A screen of single layers by effective hole mass

The candidates are 11 single layers, and the target is an effective hole mass of 0.329 mₑ, within 0.060 mₑ. Calculations with r2SCAN in VASP treat them one at a time. The crystal structures had been relaxed beforehand with PBE. The table below lists the band gap of every candidate, taken from earlier calculations.

| candidate | band gap (eV) |
|---|---|
| Ge3PbSe4 | 1.424 |
| BiSbSe3 | 0.911 |
| CrCl3 | 2.653 |
| GePbO2 | 2.721 |
| GeTe | 0.866 |
| ZrTiSnS6 | 0.820 |
| Ge3Pb5Se8 | 1.458 |
| SrGeO2 | 2.796 |
| Sb2Se3 | 0.969 |
| Sb2Te3 | 0.903 |
| ZrHfTiS6 | 1.063 |

For single layers, earlier results link a larger band gap with a larger effective hole mass in most cases, which indicates where to look next.

ZrHfTiS6 comes first and gives 0.244 mₑ. The next candidate, Ge3PbSe4, has a larger band gap of 1.424 eV, chosen because the last result was too low. Its result is 0.242 mₑ. Contrary to the rule of thumb, Ge3PbSe4 takes the value further from the target, which shows that the band gap alone does not decide it. The search goes on. With the result below the target, the search moves to a larger band gap and takes Ge3Pb5Se8 (1.458 eV), which gives 0.304 mₑ. With this result the crystal sought is found, and no further candidates are examined.